## Search for the pressure that gives LaSc2AlO6 (R3) a target density

The pressure is to be found at which LaSc2AlO6 (R3) has a density of 5.09 g/cm³, within 0.02 g/cm³. Calculations are done with PBE in Quantum ESPRESSO. Runs can be performed at the following settings only: 0, 3, 6, 9 and 12 GPa.

First, 0 GPa is tried, giving 4.76 g/cm³. The value so far is too low. Since pressure raises the density, 6 GPa was run next. It gave 4.94 g/cm³.

The last two runs, joined by a straight line, point to about 11.0 GPa. At 12 GPa, the nearest available, 5.10 g/cm³ is obtained. This is within the tolerance of the target, and the search ends.